## Locating a crystal with a set formation energy among crystals that contain aluminium

Calculations with PET-MAD-S 1.6 in UPET 0.3.1 are made for one candidate at a time to find which of 12 crystals that contain aluminium has a formation energy of -0.2635 eV/atom to within 0.0600 eV/atom. Starting point: volume per atom per candidate, from earlier calculations.

```
candidate      structure  volume per atom (Å³)
YScAl2N4            P2/m                 10.59
Sc2AlAg            F-43m                 19.19
AlGaIn2P4           P3m1                 23.01
MgAl2Cu             Cmcm                 16.18
Al3GaIn2N6            Cm                 12.14
SrAl3Ge3Pb2H3         R3                 19.90
AlGaSbAs             R3m                 25.84
Sc2AlGaN4         P4/mmm                 10.23
Al2GaSbAs2         I-4m2                 25.01
AlGaSe3             C2/m                 22.45
Y5Al2N7             R-3m                 12.85
Al4Tl4Sb3AsP4       P3m1                 27.32
```

Earlier results for crystals that contain aluminium show that those with a larger volume per atom mostly have a higher formation energy. This guides the choice of candidates.

Run 1: AlGaIn2P4, -0.4614 eV/atom.

Below target. The next candidate, Al2GaSbAs2, has a larger volume per atom of 25.01 Å³ and returns -0.4106 eV/atom.

Too low. Moving to a larger volume per atom, AlGaSbAs (25.84 Å³) is calculated and yields -0.3760 eV/atom.

Since the result is below target, Al4Tl4Sb3AsP4 is chosen for its larger volume per atom of 27.32 Å³. It gives -0.0920 eV/atom.

Status after four runs: no crystal found. The results and the search rule place the volume per atom of the wanted crystal between 25.84 Å³ and 27.32 Å³, and no remaining candidate has a volume per atom there. Closest so far: AlGaSbAs, with -0.3760 eV/atom.